We want to find, among 9 films that contain sodium, one with an ionisation energy of 6.280 eV give or take 0.080 eV. Each candidate is calculated in turn using VASP with PBEsol. Here is the band gap for each candidate, as found in earlier calculations.

```
candidate        crystal structure    film  band gap (eV)
Na4HgP2(11-20)                R-3m   9.9 Å           0.81
NaMoO3F(010)                P2_1/m   3.7 Å           3.83
Na2Mg2SbAs(110)               Pmma   6.7 Å           0.63
Na2Te(110)            antifluorite  10.2 Å           2.12
NaYS2(11-20)                  R-3m   5.9 Å           1.63
NaLiGa2Te4(100)                I-4   6.8 Å           1.35
NaBiS2(11-20)                 R-3m   6.1 Å           0.51
Cs2NaScI6(110)               Fm-3m  12.6 Å           2.01
NaLiAsPN4(100)                 I-4   9.9 Å           1.27
```

For films that contain sodium, earlier calculations suggest that band gap and ionisation energy tend to rise together. The choice of the next candidate follows this trend. First up is NaMoO3F(010). The calculation gives an ionisation energy of 8.074 eV. We need to come down, so we try NaYS2(11-20), whose band gap of 1.63 eV is smaller. The calculation gives 4.534 eV. The result is below the target. Next is Na2Te(110), whose band gap is larger at 2.12 eV, and it comes out at 4.696 eV. Summary of the search: the results so far, together with the rule that steered it, place the wanted band gap between 2.12 eV and 3.83 eV. None of the candidates left untried falls within those bounds, so the search ends with no match. The closest value came from Na2Te(110), at 4.696 eV.